We search 13 crystals of space group Cmmm for one with a density of states near the Fermi level of 2.0 states/eV per atom, within 0.1 states/eV per atom. Each candidate is calculated separately with r2SCAN-L in VASP. The table lists the known mean atomic mass of every candidate.

| candidate | mean atomic mass (u) |
|---|---|
| TaWMo4 | 124.77 |
| AlWS4 | 56.51 |
| HfW2N | 140.04 |
| RuW | 142.45 |
| Pt3Rh | 172.04 |
| TaRu | 141.01 |
| PdPt3 | 172.91 |
| AuRh3 | 126.43 |
| VMo | 73.45 |
| AlWO4 | 45.80 |
| Y3ZrN4 | 51.75 |
| HfTi2N | 72.06 |
| AlWSe4 | 87.78 |

Earlier results for crystals of space group Cmmm show that a higher mean atomic mass mostly goes with a higher density of states near the Fermi level. This guides the choice.

The first candidate is VMo. Its density of states near the Fermi level comes out as 0.9 states/eV per atom. Too low. Next is RuW, whose mean atomic mass is higher, at 142.45 u. The result is 0.5 states/eV per atom. Against the rule of thumb, RuW moves away from the target. The mean atomic mass is not all that matters. Since the result is too low, the next candidate has a higher mean atomic mass: PdPt3, at 172.91 u, giving 1.9 states/eV per atom. This is the crystal we wanted. We stop here.